To find which of 11 crystals of space group R3m has a longitudinal speed of sound of 4.349 km/s within 0.060 km/s, candidates are calculated one at a time with PET-MAD-S 1.6 in UPET 0.3.1.

The table below gives the mean atomic mass of every candidate, which is known in advance.

```
candidate	mean atomic mass (u)
CuGeAsTe	85
Cd5TeS4	82
CuGeAsS	61
Ge4SeS7	49
Al3B2Sb3As2	62
Ba2HF3	55
Mg2Cd4HgSe7	89
CuGeAsSe	73
ZrGe2N4	42
Mg2Cd2Te3Se	92
Si4GeSn5	78
```

Among crystals of space group R3m, a higher mean atomic mass has mostly gone with a lower longitudinal speed of sound in earlier results, and the search uses this as a guide.

Starting with ZrGe2N4, the longitudinal speed of sound comes out at 7.133 km/s.

To bring the value down, a crystal with a higher mean atomic mass is chosen: Mg2Cd4HgSe7, at 89 u. It gives 3.626 km/s.

On a straight line through the two latest results, the target corresponds to a mean atomic mass near 79 u. Next is Si4GeSn5, the closest of those left at 78 u. It gives 4.379 km/s.

That matches the target of 4.349 km/s, and the search stops with this crystal.